## Locating a crystal with a given elastic constant C33 among crystals of space group R-3m that contain oxygen

For 9 crystals of space group R-3m that contain oxygen, an elastic constant C33 of 93.07 GPa is sought, within 10.00 GPa. One candidate at a time is calculated, using SevenNet-l3i5+D3(BJ) in SevenNet 0.13.0.

The volume per atom of each candidate is known from earlier calculations. The values are listed below.

| candidate | volume per atom (Å³) |
|---|---|
| RbNaI2O8 | 17.476 |
| ScAuO2 | 13.895 |
| Cs3RbO2 | 33.836 |
| Mg3Zn2O5 | 9.574 |
| Mg4ZnO5 | 9.437 |
| Ba3Ta2O8 | 17.754 |
| Zr3Hf2O10 | 11.011 |
| Sc3Zn2AlO8 | 11.350 |
| LiAsO2 | 10.309 |

The choice is guided by earlier results for crystals of space group R-3m that contain oxygen. In these, a larger volume per atom mostly went with a lower elastic constant C33. For Zr3Hf2O10, taken first, an elastic constant C33 of 331.46 GPa is found. Too high a value is found. Next comes Ba3Ta2O8, whose volume per atom is larger, at 17.754 Å³. The result is 176.17 GPa. This is too high. So a crystal with a larger volume per atom is taken next: Cs3RbO2, with 33.836 Å³. It gives 18.08 GPa. Among the untried candidates, none has a volume per atom between 17.754 Å³ and 33.836 Å³. This interval is where the wanted crystal is expected, given the results so far and the search rule. The search is therefore ended without a hit. The closest value was 18.08 GPa, for Cs3RbO2.